# A search of crystals of space group Pmn2_1 for a chosen density

A density of 12.7 g/cm³, within 0.3 g/cm³, is sought among 11 crystals of space group Pmn2_1. The density of each candidate is obtained separately from a MACE-MPA-0 calculation in MACE. What is known beforehand is the mean atomic mass of each candidate, as given below.

\begin{tabular}{lr}
\hline
candidate & mean atomic mass (u) \\
\hline
ZrCoSi2 & 52 \\
FeCo2WP2 & 70 \\
VMnP2 & 42 \\
AgIrGe2 & 111 \\
AlPtIrAs & 122 \\
TaIrSi2 & 107 \\
SiGeO4 & 27 \\
CoAuSiGe & 89 \\
NiCuPdSn & 87 \\
NiPdGe2 & 78 \\
Ti2NiIrSi2 & 67 \\
\hline
\end{tabular}

Among crystals of space group Pmn2_1, a higher mean atomic mass has generally gone together with a higher density in earlier results, which helps to decide which candidate to try.

The calculation for AgIrGe2, the first candidate, yields a density of 10.8 g/cm³.

Since the result lies below the target, the next candidate should have a higher mean atomic mass. The crystal AlPtIrAs, with 122 u, gives 12.7 g/cm³.

The result lies within the allowed deviation from the target, and this crystal ends the search.